## Which of the films with (10-11) faces that contain titanium has the wanted density of states near the Fermi level?

Which of 11 films with (10-11) faces that contain titanium has a density of states near the Fermi level of 1.2 states/eV per atom, within 0.1 states/eV per atom? We calculate the density of states near the Fermi level for one candidate at a time with PBEsol in the unnamed code.

The following table summarises what earlier calculations tell us about the mean nearest-neighbour distance of each candidate.

```
candidate         crystal structure                     film  mean nearest-neighbour distance (Å)
Ti9Se2O7(10-11)                   –   7 Å, Se at the surface                                 2.02
Ti2Al3B10(10-11)                  –  10 Å, Ti at the surface                                 1.90
Hf5Ti2B14(10-11)                  –  15 Å, Ti at the surface                                 2.00
Zr2TiB6(10-11)                    –  13 Å, Ti at the surface                                 2.01
Ti(10-11)                    P6/mmm                   20.5 Å                                 2.65
TiVB4(10-11)                      –   8 Å, Ti at the surface                                 1.88
Ti6NO(10-11)                  P-31c                    8.0 Å                                 2.02
TiB2(10-11)                  P6/mmm                   12.1 Å                                 1.92
TiFeO3(10-11)                   R-3                    8.3 Å                                 1.86
Ti9S2O7(10-11)                    –    7 Å, S at the surface                                 2.01
Ti3Sn(10-11)               P6_3/mmc                    6.9 Å                                 2.68
```

Previous results for films with (10-11) faces that contain titanium point to a simple trend, in which those with a larger mean nearest-neighbour distance mostly also have a higher density of states near the Fermi level. The choice of candidates follows this trend.

The first candidate is Ti3Sn(10-11), and its density of states near the Fermi level comes out as 1.5 states/eV per atom.

Too high, so we move to a smaller mean nearest-neighbour distance and try Ti(10-11) (2.65 Å). Its result is 1.2 states/eV per atom.

This crystal meets the target of 1.2 states/eV per atom within the tolerance, which ends the search after two runs.